# Finding a crystal with a chosen mean nearest-neighbour distance among crystals that contain arsenic

The aim is to find, among 10 crystals that contain arsenic, one whose mean nearest-neighbour distance comes to 2.407 Å, within 0.020 Å. I ran PBE in CP2K for one candidate at a time. The mean atomic mass of each candidate was already known. I list it below.

| candidate | structure | mean atomic mass (u) |
|---|---|---|
| Ga2AsP | Ima2 | 61.34 |
| AlSbAsN | P3m1 | 59.42 |
| LiZr2AsO6 | P4/mmm | 36.03 |
| AlGa5Sb3As3 | P3m1 | 80.47 |
| BaAgAs | P6_3/mmc | 106.71 |
| Al2GaAsP2 | I-4m2 | 43.43 |
| Ga2InSbAs2 | Imm2 | 87.64 |
| TaAsP | Cm | 95.62 |
| Ga8As7P | Cm | 69.58 |
| BaPd2AsP | P4mm | 91.21 |

In my earlier results for crystals that contain arsenic, those with a higher mean atomic mass mostly also have a larger mean nearest-neighbour distance. I used this to guide the choice, but only within crystals that contain arsenic.

I calculated TaAsP first. The result was 2.536 Å. That is too high, so I moved to a crystal with a lower mean atomic mass: AlGa5Sb3As3, at 80.47 u. It gave 2.565 Å. The result for AlGa5Sb3As3 moved away from the target, against the rule of thumb, so the mean atomic mass is not all that counts here. I carried on with the search regardless. Since the result was too high, the next candidate needed a lower mean atomic mass. I chose Ga2AsP, with 61.34 u, and got 2.420 Å. With this result within the tolerance, the search is over after three runs, and this is the crystal I was after.